The target is a substitution energy of 2.405 eV, within 0.300 eV, and the candidates are 12 bismuth-doped crystals. Calculations with PBE in Quantum ESPRESSO 7.5 are run for one of them at a time. From earlier calculations we already know the change in volume per atom of every candidate. They are collected here.

```
candidate   crystal structure                      defect  change in volume (%)
RuTe2                    Pa-3  Bi-doped, cell of 24 atoms                 0.728
Cd6SeS5                  P3m1  Bi-doped, cell of 36 atoms                 2.275
MgHfAl2O6                Imm2  Bi-doped, cell of 40 atoms                 2.976
KMgF3        cubic perovskite  Bi-doped, cell of 35 atoms                 8.767
SrTiO3       cubic perovskite  Bi-doped, cell of 40 atoms                 4.527
Si8GeSn                   R3m  Bi-doped, cell of 40 atoms                 0.285
Si3Ge3N8                 R-3m  Bi-doped, cell of 28 atoms                 7.557
Cd4Hg2Se5S               P3m1  Bi-doped, cell of 36 atoms                 1.546
TiSnS4                   Imma  Bi-doped, cell of 36 atoms                 2.016
MgAgSb                 P4/nmm  Bi-doped, cell of 24 atoms                 0.774
AuPtSn4                  R-3m  Bi-doped, cell of 24 atoms                 0.970
ZrHfCN                 P4/mmm  Bi-doped, cell of 32 atoms                 2.516
```

Among bismuth-doped crystals, a larger change in volume per atom has mostly gone with a higher substitution energy in earlier results. We use this to decide which candidate to try.

For Bi-doped MgAgSb, the first candidate, the substitution energy is 0.155 eV. That is too low, so we turn to a crystal with a larger change in volume per atom: Bi-doped ZrHfCN, whose change in volume per atom is 2.516 %. It gives 6.893 eV. If we draw a straight line through the last two results, the target falls at a change in volume per atom of roughly 1.356 %. The closest candidate left is Bi-doped Cd4Hg2Se5S, at 1.546 %, which yields 2.407 eV. This is the crystal we were looking for, and the search ends here.